**Among crystals of space group C2: a crystal with a specified minimum direct gap**

Target: a minimum direct gap of 5.24 eV, within 0.20 eV, among 15 crystals of space group C2. Each candidate is calculated in turn using HSE06@PBE in GPAW 26.7.0. Structures come from an earlier relaxation with PBE.

The table gives the known mean atomic mass for every candidate.

| candidate | mean atomic mass (u) |
|---|---|
| Hf2GeO6 | 58.40 |
| SiSn2PbO8 | 50.06 |
| Zn2CdO3 | 48.53 |
| Si9Ge5 | 43.99 |
| RbLiBi2O4 | 71.80 |
| Hf3GeO8 | 61.34 |
| MgHfSi2O7 | 33.72 |
| GaTlTeSe | 120.17 |
| HfSiSn2O8 | 47.67 |
| AlGa2P3O12 | 25.07 |
| NaLiTaNbO6 | 39.98 |
| Ga4N3F3 | 37.79 |
| HfSi2SnO8 | 40.11 |
| ZrSiO4 | 30.55 |
| LuInSi2O7 | 41.63 |

For crystals of space group C2, earlier data link a higher mean atomic mass to a smaller minimum direct gap in most cases, and this steers the selection.

Starting with NaLiTaNbO6, the calculated minimum direct gap is 5.95 eV. That is too high. The next candidate has a higher mean atomic mass: Zn2CdO3 (48.53 u), which gives 1.71 eV. A linear estimate from the last two results places the target near a mean atomic mass of 41.41 u. The closest remaining candidate is LuInSi2O7, at 41.63 u, which gives 5.14 eV. This crystal is the one sought, and the search ends.